**The volume per atom of GaN (zinc blende) as a function of biaxial strain in the (110) plane**

At what biaxial strain in the (110) plane would the volume per atom of GaN (zinc blende) reach 11.811 Å³, within 0.020 Å³? Calculations with LDA in GPAW 26.7.0 were used to find out. Only a fixed set of settings was available for the simulations: 0, +1, +2 and +3 %.

The first run, at 0 %, gave 11.505 Å³. The value so far was too low. Since stretching a crystal usually gives it more volume, the next run used +1 %, which gave 11.661 Å³. A straight line through the last two runs reached the target at about +2.0 %. The nearest available setting was +2 %, which gave 11.824 Å³. That settled it. The result lay within the tolerance, and three runs had been enough.

All of these runs are collected in the following table, in the order they were carried out.

| strain (%) | volume per atom (Å³) |
|---|---|
| 0 | 11.505 |
| 1 | 11.661 |
| 2 | 11.824 |